The net spin moment per atom of 12 crystals that contain oxygen is calculated one candidate at a time, with SCAN in VASP, until one comes within 0.03 μB of 0.22 μB. The structures used here had been relaxed previously with a separate method, PBEsol. The candidates and their densities of states near the Fermi level, taken from earlier calculations, are as follows.

| candidate | DOS within 0.2 eV of the Fermi level (states/eV per atom) |
|---|---|
| CaFeO2 (P4/mmm) | 0.310 |
| VSn2SbO6 (Pmm2) | 0.161 |
| SrCaRu2O6 (Amm2) | 0.310 |
| VPbO3 (cubic perovskite) | 0.303 |
| ScTiAl2O6 (R3) | 0.441 |
| LaFeO3 (cubic perovskite) | 0.334 |
| SrCaNbFeO6 (F-43m) | 0.386 |
| BaNbFe2O6 (R3) | 0.661 |
| La2MnSiO6 (P4/mmm) | 0.257 |
| HfVO4 (R-3m) | 0.453 |
| Sr2RuSnO6 (I4/m) | 0.925 |
| TiVO4 (I-4m2) | 0.504 |

Previous results for crystals that contain oxygen show density of states near the Fermi level and net spin moment per atom varying in opposite directions in most cases, those with a higher density of states near the Fermi level having a smaller net spin moment per atom. This was used to direct the search. The first candidate is Sr2RuSnO6, with a calculated net spin moment per atom of 0.00 μB. Since the result is too low, BaNbFe2O6 is chosen next for its lower density of states near the Fermi level of 0.661 states/eV per atom. Its calculated value is 0.00 μB. The value falls short of the target. The next candidate therefore has a lower density of states near the Fermi level: HfVO4, at 0.453 states/eV per atom, which gives 0.17 μB. From the last two results, a linear estimate gives a density of states near the Fermi level of roughly 0.392 states/eV per atom. The nearest remaining candidate, SrCaNbFeO6, has 0.386 states/eV per atom and gives 0.10 μB. The calculation for SrCaNbFeO6 moved the result away from the target, in contradiction to the rule of thumb. The density of states near the Fermi level alone does not decide the outcome, and further candidates are calculated. To raise the result, a candidate with a lower density of states near the Fermi level is selected: VPbO3 (0.303 states/eV per atom), giving 0.20 μB. Its value lies within the tolerance, and it is thus the crystal sought.